Using PBEsol in VASP, we look for the biaxial strain in the (100) plane that brings the effective electron mass of ZrTi2O6 (C2) to 1.170 mₑ, within 0.005 mₑ. We restrict the search to -1.5, -0.75, 0, +0.75 and +1.5 %, since these are the only settings at which a run is possible.

The first run, at 0 %, gives 1.226 mₑ. Too high. With only one run we lack a direction, so we calculate at +1.5 % and find 1.157 mₑ. We now know the target falls between 0 % and +1.5 %. At +0.75 % we obtain 1.181 mₑ. We find no setting within the tolerance. The results for +0.75 % and +1.5 % enclose the target, 1.170 mₑ, and +0.75 % lies closest at 1.181 mₑ. Drawing a straight line between the two, we estimate the target at about +1.09 %.